The question was which of 9 crystals of space group C2/m has a minimum direct gap of 1.43 eV, within 0.20 eV. We calculated the minimum direct gap for one candidate at a time with PBE+D3(BJ) in CP2K. Before these calculations, all structures had already been relaxed with PBE. For each candidate, the mean atomic mass was known beforehand:

```json
[
  {"candidate": "Al2O3", "mean atomic mass (u)": 20.39},
  {"candidate": "Li2Al3AgO6", "mean atomic mass (u)": 24.89},
  {"candidate": "MgSiO3", "mean atomic mass (u)": 20.08},
  {"candidate": "Ag2IBr", "mean atomic mass (u)": 105.64},
  {"candidate": "Mg3Zn2O5", "mean atomic mass (u)": 28.37},
  {"candidate": "Mg2As2O7", "mean atomic mass (u)": 28.22},
  {"candidate": "Na4CuAuP2", "mean atomic mass (u)": 51.80},
  {"candidate": "Mg2ZnO3", "mean atomic mass (u)": 27.00},
  {"candidate": "Ga2O3", "mean atomic mass (u)": 37.49}
]
```

We used a trend from earlier results for crystals of space group C2/m: those with a higher mean atomic mass mostly have a smaller minimum direct gap.

First calculated was Na4CuAuP2, with a minimum direct gap of 0.47 eV.

Too low. The next candidate, Mg2As2O7, had a lower mean atomic mass of 28.22 u and came out at 2.93 eV.

Following a straight line through the last two points, we aimed for a mean atomic mass of about 42.60 u. The nearest remaining crystal, Ga2O3 at 37.49 u, gave 1.93 eV.

The search was closed after three runs without finding a suitable crystal. To reach 1.43 eV, the mean atomic mass would have had to lie between 37.49 u and 51.80 u, going by the rule and the results obtained. The untried candidates all fell outside this range. The closest value recorded was 1.93 eV, for Ga2O3.